We want the pressure at which Si3N4 (I-43d) has a band gap of 4.164 eV. A deviation of up to 0.007 eV is acceptable. The calculations use PBE in VASP 6.6.1. Only the settings 0, 5, 10, 15 and 20 GPa are available for the calculations.

Step 1: run at 0 GPa. The value is 4.035 eV. A first result below the target at the outermost setting leaves only one direction open. The search therefore turns to 10 GPa and finds 4.144 eV.

The value moved toward the target without reaching it. So we go further, to 15 GPa. The result is 4.164 eV. The result agrees with the target 4.164 eV within the tolerance. We stop after three runs.